### Screening crystals of space group R3c for a given formation energy

The formation energy of 11 crystals of space group R3c is calculated one candidate after another with r2SCAN in VASP, until one is within 0.090 eV/atom of -3.214 eV/atom.

The table below lists the volume per atom of each candidate, taken from earlier calculations.

```
candidate  volume per atom (Å³)
Ag3PO4                   13.648
LiBiO3                   11.684
CsPbF3                   22.035
Ag3SbO4                  15.411
LiTaSe3                  22.102
ZrMnO3                   12.136
MgTiO3                   10.179
MgSiO3                    8.354
LiTaO3                   10.555
CsGeF3                   21.462
Ag3AsSe3                 23.905
```

Among crystals of space group R3c, a larger volume per atom has mostly gone together with a higher formation energy in earlier results, and the choice was made accordingly.

The first candidate is Ag3PO4, with a formation energy of -1.259 eV/atom.

Since the value is too high, the next candidate should have a smaller volume per atom. MgTiO3 (10.179 Å³) is chosen and gives -3.272 eV/atom.

Since the result agrees with -3.214 eV/atom, this crystal is the one that was looked for.